The task was to find, by calculation with HSE06@PBE in GPAW, the biaxial strain in its plane at which WMoTe4 (single layer) has a minimum direct gap of 1.692 eV within 0.010 eV. These values were computed on structures that had already been relaxed with PBE. Keep in mind that we can run it at -2.4, -1.2, 0, +1.2 and +2.4 %, and at no other setting.

The first run, at +1.2 %, gave 1.439 eV.

This is below the target, but a single run doesn't show which way to move. A second run at 0 % gave 1.551 eV.

Drawing a straight line through the last two results puts the target at roughly −1.5 %. The closest setting I could use was −1.2 %, and it gave 1.657 eV.

That step went the right way but not far enough, so the next run was at −2.4 %, further on. It gave 1.693 eV.

This result is close enough to 1.692 eV, so no further runs are needed. The search took four runs in total.